For a set of 10 crystals of space group P6_3/mmc, a candidate with a minimum direct gap of 2.971 eV, within 0.100 eV, was sought. The calculations were performed with GPAW and SCAN, one candidate at a time. All calculations were performed on geometries previously relaxed with PBE. The candidates are listed below together with their known mean atomic mass.

```json
[
  {"candidate": "GaCuO2", "mean atomic mass (u)": 41},
  {"candidate": "NaNbS2", "mean atomic mass (u)": 45},
  {"candidate": "AlCuO2", "mean atomic mass (u)": 31},
  {"candidate": "InCuO2", "mean atomic mass (u)": 53},
  {"candidate": "NaNbSe2", "mean atomic mass (u)": 68},
  {"candidate": "CuScO2", "mean atomic mass (u)": 35},
  {"candidate": "NaNbO2", "mean atomic mass (u)": 37},
  {"candidate": "AlN", "mean atomic mass (u)": 20},
  {"candidate": "YAuO2", "mean atomic mass (u)": 79},
  {"candidate": "MgO", "mean atomic mass (u)": 20}
]
```

Earlier results for crystals of space group P6_3/mmc show that those with a higher mean atomic mass mostly have a smaller minimum direct gap. This trend was used to guide the choice of candidates. The first candidate was CuScO2, for which a minimum direct gap of 2.603 eV was obtained. The value being below the target, the next candidate was AlCuO2, which has a lower mean atomic mass (31 u). It gave 2.892 eV. With this value, the crystal sought was found, and no further candidates were examined.